### Finding a target band gap among crystals that contain magnesium

Which of 12 crystals that contain magnesium has a band gap of 3.45 eV, within 0.10 eV? The band gap is calculated for one candidate at a time with PBE in CP2K 2026.2. The structures used here come from an earlier relaxation with PBEsol.

For all candidates, the mean atomic mass is known beforehand:

| candidate | structure | mean atomic mass (u) |
|---|---|---|
| Mg3ScGaO6 | R3m | 26 |
| MgNi2Sn | Heusler | 65 |
| MgCd4Hg3Se4S4 | P3m1 | 95 |
| LiMgGa2Ge2 | P3m1 | 53 |
| MgSiN2 | Pna2_1 | 20 |
| MgMnBi | half-Heusler | 96 |
| Mg2TiGeO6 | R3 | 27 |
| Mg2TiSiO6 | R3 | 22 |
| Mg3Cd5O8 | P3m1 | 48 |
| Mg2VFeO6 | P4/mmm | 25 |
| MgZnAu2Pt8 | Cm | 170 |
| Mg4ZnO5 | I4/m | 24 |

Earlier results for crystals that contain magnesium show that those with a higher mean atomic mass mostly have a smaller band gap. This guides the choice.

1. Starting with Mg3Cd5O8 gives a band gap of 0.18 eV.
2. The value is below the target, so Mg2TiSiO6 comes next. Its mean atomic mass, 22 u, is lower, and its result is 3.47 eV.

This is the crystal that was looked for, after two runs.